The bulk modulus of crystals that contain indium and the search for a target value

For a set of 13 crystals that contain indium, the task is to find one with a bulk modulus of 46.5 GPa, within 4.0 GPa. Candidates are calculated one by one with MACE-MPA-0 in MACE.

Values of formation energy from earlier calculations are collected for all candidates in the following table.

```
candidate    structure  formation energy (eV/atom)
InCuGe2O6           R3                       -1.52
ScInO3            R-3c                       -2.57
YScInN3           I4mm                       -1.09
AlGa2In2N5        Imm2                       -0.46
In4Sb3P           Amm2                       -0.12
LiInSi2O6         Pmm2                       -2.33
AlInS3            C2/m                       -0.74
AlIn2AsP2           Cm                       -0.33
Ta2InCuO6          R32                       -2.14
Mg2InAgSe4          Cm                       -0.83
Sc3InN           Pm-3m                       -1.15
Al2In2SbAs3       Amm2                       -0.28
ThInIr           P-62m                       -0.76
```

The choice was guided by earlier results for crystals that contain indium, among which those with a higher formation energy mostly have a lower bulk modulus.

1. Starting with Sc3InN, the calculated bulk modulus is 100.7 GPa.
2. Because this is too high, we move to a higher formation energy and calculate In4Sb3P, whose formation energy is -0.12 eV/atom. This gives 44.1 GPa.

This is within the tolerance, and the search ended after two runs with this crystal.